**The strain along [100] under uniaxial stress at which SiGe7 (Cm) attains a prescribed volume per atom**

This section determines, by calculation with LDA in CP2K 2026.2, the strain along [100] under uniaxial stress that gives SiGe7 (Cm) a volume per atom of 21.850 Å³ to within 0.020 Å³. At settings other than 0, +0.75, +1.5 and +2.25 %, no runs could be done.

The search begins at +0.75 %, where the result is 21.620 Å³. It is known that stretching a crystal usually gives it more volume. With the current value too low, the search therefore moves to +2.25 %, where the result is 21.844 Å³. With this value the tolerance is met, and the search is complete.